## Finding the biaxial strain in the (001) plane that gives BP (zinc blende) a chosen strain normal to the plane

This section describes how I searched for the biaxial strain in the (001) plane at which the strain normal to the plane of BP (zinc blende) equals -1.247 % within 0.100 %, with calculations at the r2SCAN level in VASP. Only -3, -1.5, +1.5 and +3 % can be used as settings.

I started at -1.5 %, which gives 0.606 %.

At this point the result was too high. It is known that a crystal that is stretched in a plane usually gets thinner across it, so the next run used +1.5 % and gave -0.608 %.

A straight line through the last two runs reaches the target at about +3.1 %. The nearest available setting is +3 %, which gives -1.217 %.

This falls within the tolerance, which ends the search after three runs.

All runs discussed above are listed in the table that follows, from first to last.

\begin{tabular}{lr}
\hline
strain (\%) & normal strain (\%) \\
\hline
-1.5 & 0.606 \\
1.5 & -0.608 \\
3 & -1.217 \\
\hline
\end{tabular}